The aim of this search is the share of In replaced by Al that brings the heat capacity at 300 K of InAs (zinc blende) to 22.19 J/(K·mol of atoms) within 0.08 J/(K·mol of atoms). All runs use PET-OMAD-S in UPET. For this question I am limited to the settings 0, 25, 50, 75 and 100 %, and I cannot place runs between them.

My first calculation was at 0 %. The result is 23.89 J/(K·mol of atoms). Since the first value, taken at one end of the available settings, was too high, the remaining candidates all lie on a single side. Next comes 50 %, and it gives 23.09 J/(K·mol of atoms).

The result is still short of the target, so I went further, to 100 %. The result there is 22.19 J/(K·mol of atoms). This meets the target within the tolerance, so I concluded the search after three runs.